This experiment searches 8 crystals that contain tungsten for a Young's modulus of 86.10 GPa, allowing 1.00 GPa either way. Each candidate is calculated separately with rev-vdW-DF2, using Quantum ESPRESSO.

The following values of volume per atom come from earlier calculations on the candidates.

```
candidate	volume per atom (Å³)
WS2 (Pa-3)	17.1
WS2 (R3m)	18.0
WMoS4 (P-6m2)	18.0
WSe2 (R3m)	20.7
W3Se5S (Cm)	20.2
WMoTe2Se2 (P-6m2)	23.0
TaWTe4 (P-6m2)	26.6
WTe2 (R3m)	25.8
```

The choice of candidates is guided by a trend seen in earlier results for crystals that contain tungsten: where the volume per atom is larger, the Young's modulus is mostly lower.

We start with WMoTe2Se2. Its Young's modulus comes out as 83.38 GPa. The value is too low, so the search turns to a smaller volume per atom: W3Se5S, at 20.2 Å³, gives 86.27 GPa. This crystal is the one that was looked for, so the search ends here.